The task is to find the biaxial strain in its plane that brings the band gap of CdSn5O6 (single layer) to 1.512 eV, within 0.010 eV, with PBEsol calculations in GPAW 26.7.0. Runs could be performed at -1.6, -0.8, 0, +0.8 and +1.6 % and at no other settings.

Starting at −1.6 %, the result is 1.449 eV.

The value from the first run, made at an extreme setting, lies below the target. With the search thus confined to one side, −0.8 % follows and gives 1.518 eV.

The result meets the target of 1.512 eV within the tolerance, so the search stops here.

Interpolation between the runs puts exactly 1.512 eV at about −0.870 %.